The aim is to find, among 15 films that contain arsenic, one with an ionisation energy of 5.808 eV (tolerance 0.030 eV). Candidates are calculated one by one using PBE0@PBE in GPAW. Geometry relaxation was done separately with r2SCAN, and the resulting structures were used as they stood.

For each candidate, the band gap is already known from earlier calculations and is given here.

| candidate | crystal structure | film | band gap (eV) |
|---|---|---|---|
| Al3As2P(010) | Imm2 | 11.9 Å | 2.42 |
| GaAs(11-20) | wurtzite | 10.2 Å | 2.54 |
| Al4As3P(010) | Cm | 9.9 Å | 3.02 |
| Al2GaSb2As(010) | Imm2 | 19.1 Å | 1.77 |
| In2AsP(11-20) | P3m1 | 6.3 Å | 2.41 |
| B3Sb2As(100) | Imm2 | 7.2 Å | 1.74 |
| Al4SbAs2P(11-20) | P3m1 | 6.1 Å | 2.02 |
| BaAgAs(11-20) | P6_3/mmc | 9.0 Å | 1.57 |
| Ga3AlAs4(11-20) | P3m1 | 6.0 Å | 2.22 |
| AlGaInAs3(010) | Imm2 | 6.2 Å | 1.58 |
| AlAs(110) | zinc blende | 6.0 Å | 1.64 |
| Al2GaInSbAs3(010) | Cm | 8.3 Å | 2.31 |
| AlIn2AsP2(010) | Cm | 4.1 Å | 3.27 |
| Al2BAsP2(100) | Imm2 | 9.2 Å | 2.34 |
| Ga3As2P(100) | I-4m2 | 8.0 Å | 2.43 |

The choice was guided by earlier results for films that contain arsenic: where the band gap is larger, the ionisation energy is mostly higher as well. Starting with AlIn2AsP2(010), the calculated ionisation energy is 6.289 eV. As the result exceeds the target, the next candidate has a smaller band gap. GaAs(11-20) (2.54 eV) yields 5.816 eV. The result lies within the tolerance, which makes this the crystal being looked for.